# Searching crystals of space group R32 for a chosen shear modulus

Using PET-OMAD-S in UPET 0.3.1, we calculate the shear modulus of 9 crystals of space group R32 one at a time until one reaches 201.5 GPa, within 7.0 GPa.

As a starting point, the following table gives the mean nearest-neighbour distance of each candidate, taken from earlier calculations.

<table>
<tr><th>candidate</th><th>mean nearest-neighbour distance (Å)</th></tr>
<tr><td>Ta2NbN3</td><td>2.21</td></tr>
<tr><td>TaNb2N3</td><td>2.21</td></tr>
<tr><td>Ta3P2C</td><td>2.42</td></tr>
<tr><td>Ta3PC2</td><td>2.32</td></tr>
<tr><td>Ru11Mo</td><td>2.63</td></tr>
<tr><td>Mg6As2PBr3</td><td>2.65</td></tr>
<tr><td>Zr5Be</td><td>2.93</td></tr>
<tr><td>Nb3Al2W3</td><td>2.59</td></tr>
<tr><td>Ta3Nb3Al2</td><td>2.65</td></tr>
</table>

Within crystals of space group R32, earlier results link a larger mean nearest-neighbour distance to a lower shear modulus in most cases, which offers a guide for the search.

The search starts with Ta3Nb3Al2, whose shear modulus is found to be 56.6 GPa. Being below the target, this result leads us to Ta2NbN3, which has a smaller mean nearest-neighbour distance of 2.21 Å. The calculation returns 197.1 GPa. The search thus ends with this crystal, which matches the target of 201.5 GPa within the tolerance. In total it took two runs.